This search concerns BN (P-6m2). We want the biaxial strain in the (0001) plane at which its band gap is 3.901 eV, within 0.020 eV. All runs use GFN1-xTB in tblite. Pick the setting from this list: 0, +1.5, +3 and +4.5 %. Other values cannot be run.

First we calculate at 0 %. This gives 3.972 eV.

Our first run took an end setting. The value came out too high. So we can only move in one direction. We try +1.5 % and get 3.854 eV. We stop here. The target of 3.901 eV lies between the values from 0 % and +1.5 %, and no setting lies between them. Both values are outside the tolerance. +1.5 % comes closest with 3.854 eV. Interpolation gives an estimate of about +0.9 %.